## The biaxial strain in the (010) plane that gives SrNb2C2 (P2/m) a chosen density of states near the Fermi level

Runs with PBEsol in Quantum ESPRESSO determine the biaxial strain in the (010) plane at which SrNb2C2 (P2/m) has a density of states near the Fermi level of 0.675 states/eV per atom, within 0.010 states/eV per atom. Runs are possible at -2, -1, 0, +1 and +2 % only.

The first run, at 0 %, gives 0.577 states/eV per atom. The value is too low, and a single run gives no direction, so the next run uses -2 %. It yields 0.468 states/eV per atom. A linear estimate from the last two runs puts the target near +1.8 %. The run at +2 %, the closest setting available, gives 0.675 states/eV per atom. This meets the target of 0.675 states/eV per atom within the tolerance, so no further run follows.